Selecting from crystals of space group Pmm2 by target band gap

The aim is to find, among 11 crystals of space group Pmm2, one with a band gap of 0.588 eV, to within 0.100 eV. The band gap is calculated with mBJ in VASP, one candidate at a time. Each structure had first been relaxed with PBEsol.

The table gives the known mean atomic mass for every candidate.

\begin{tabular}{lr}
\hline
candidate & mean atomic mass (u) \\
\hline
AlGaSbP & 62.36 \\
CaTi2SnO6 & 35.05 \\
Hg2Pb2Te2SeS & 147.73 \\
SrMgZrHfO6 & 47.76 \\
Ta3SbO10 & 58.90 \\
BaZr2PbO6 & 62.30 \\
AlInSbAs & 84.62 \\
HfSi2GeO8 & 36.27 \\
Ta2O5 & 63.13 \\
CaTi2PbO6 & 43.90 \\
Sr2ZrTiO6 & 41.03 \\
\hline
\end{tabular}

In crystals of space group Pmm2, as earlier results show, a smaller band gap mostly accompanies a higher mean atomic mass. The search uses this as a guide. Candidate one is CaTi2SnO6: 2.273 eV. As the value is above the target, Ta2O5 is chosen next for its higher mean atomic mass of 63.13 u. It yields 3.450 eV. Ta2O5 runs against the expected trend and moves away from the target. Other factors besides the mean atomic mass play a part. The search continues. As the value is above the target, Hg2Pb2Te2SeS is chosen next for its higher mean atomic mass of 147.73 u. It yields 0.639 eV. The search ends with this crystal, which meets the target after three runs.